# Crystals that contain strontium screened for a target longitudinal speed of sound

We search 10 crystals that contain strontium for a longitudinal speed of sound of 3.7 km/s, within 0.1 km/s. Each candidate needs its own calculation. These use SevenNet-l3i5 in SevenNet.

We start from known values. The table shows the volume per atom of each candidate, taken from earlier calculations.

```
candidate,structure,volume per atom (Å³)
Sr2PdSe3,Immm,27.92
Sr2CaTa3O9,P4/mmm,13.31
SrHf2PbO6,Fm-3m,14.29
Sr2TiPbO6,P4mm,15.06
Ba5SrGaBiO2,Pmm2,33.27
Sr2CuAuO4,C2/m,15.74
BaSrIrO4,I4mm,15.13
BaSrLa2Cu2B2O10,P4,13.09
SrBi2O6,P-31m,16.73
Sr4MgCdSi4O14,P-4,14.81
```

The choice is guided by earlier results for crystals that contain strontium. In those, the volume per atom and the longitudinal speed of sound mostly move in opposite directions. A larger volume per atom therefore points to a lower longitudinal speed of sound. We begin with SrHf2PbO6, which gives 5.7 km/s. Too high. We move to a larger volume per atom and choose Ba5SrGaBiO2 (33.27 Å³). The result is 2.9 km/s. By a straight line through the last two results, we need a volume per atom of about 27.85 Å³. Sr2PdSe3 has 27.92 Å³, the nearest value left. Its result is 3.7 km/s. The result is close enough to the target. This crystal is the answer.